### Screening crystals of space group Pmm2 that contain copper for a given density of states near the Fermi level

Question: which of 8 crystals of space group Pmm2 that contain copper reaches a density of states near the Fermi level of 0.803 states/eV per atom, within 0.020 states/eV per atom? I compute candidates one by one using PBE in GPAW. I start from the volumes per atom of the candidates, which earlier calculations provide:

```json
[
  {"candidate": "Al5Cu3", "volume per atom (Å³)": 14.5},
  {"candidate": "TiNbCu2", "volume per atom (Å³)": 14.9},
  {"candidate": "Co2NiCu", "volume per atom (Å³)": 11.2},
  {"candidate": "NiCuAgSn", "volume per atom (Å³)": 15.6},
  {"candidate": "Cu6GeSn", "volume per atom (Å³)": 13.8},
  {"candidate": "TiVCu2", "volume per atom (Å³)": 13.6},
  {"candidate": "TiTaCu2", "volume per atom (Å³)": 15.1},
  {"candidate": "MgCuPCl", "volume per atom (Å³)": 22.9}
]
```

Guide for the choice: in earlier results for crystals of space group Pmm2 that contain copper, crystals with a larger volume per atom have mostly had a lower density of states near the Fermi level.

The first candidate is TiNbCu2, and its density of states near the Fermi level comes out as 0.736 states/eV per atom. Since the value falls short, I move to a smaller volume per atom and choose Cu6GeSn (13.8 Å³). The result is 0.272 states/eV per atom. Against the rule of thumb, Cu6GeSn moved the value away from the target. The volume per atom does not decide everything. Since the value falls short, I move to a smaller volume per atom and choose Co2NiCu (11.2 Å³). The result is 1.070 states/eV per atom. That is too high, so I turn to a crystal with a larger volume per atom: TiVCu2, at 13.6 Å³. It gives 0.816 states/eV per atom. It matches the target of 0.803 states/eV per atom, and I stop after four runs.